The task: find the strain along [001] under uniaxial stress that gives W3MoSe2S6 (Cm) a mean nearest-neighbour distance of 2.421 Å, within 0.001 Å. We calculate with PBE+D3(BJ) in VASP. We can run the calculation only at -1.6, -0.8, 0, +0.8 and +1.6 %.

At 0 % the calculation gives 2.426 Å. Physics points the way here: stretching a crystal usually moves its atoms apart. With the value too high, we pick -0.8 %. The result is 2.421 Å. This lies within the tolerance of the target, so the search ends.